In this example we want to find the biaxial strain in the (0001) plane at which the volume per atom of Ga2AsN (P3m1) comes to 16.93 Å³, within 0.06 Å³. We answer this with calculations using PBEsol in VASP. Only -2.4, -1.2, 0, +1.2 and +2.4 % are available as settings for the runs, and any answer must be chosen from among them.

We begin with a first run at 0 %, which gives 16.61 Å³.

Since the result so far is too low and since stretching a crystal usually gives it more volume, the sensible next step is +1.2 %. Running it gives 16.91 Å³. This is close enough to 16.93 Å³ to count as a match, so no further runs are needed. In total we made two runs.